The share of As replaced by Sb at which AlInAsP (Pmm2) reaches the target density

At which share of As replaced by Sb does the density of AlInAsP (Pmm2) reach 4.44 g/cm³, within 0.01 g/cm³? Calculations with PET-OMat-S in UPET are used to find out. Runs can be performed at 0, 33.3, 66.7 and 100 % and at no other settings.

At 33.3 %, the starting point, the result is 4.25 g/cm³. Since the value is too low and one run cannot indicate the direction, 0 % is tried next and gives 4.15 g/cm³.

A linear estimate from the last two results puts the target near 97 %. The closest setting available, 100 %, gives 4.44 g/cm³. This meets the tolerance. The search is complete.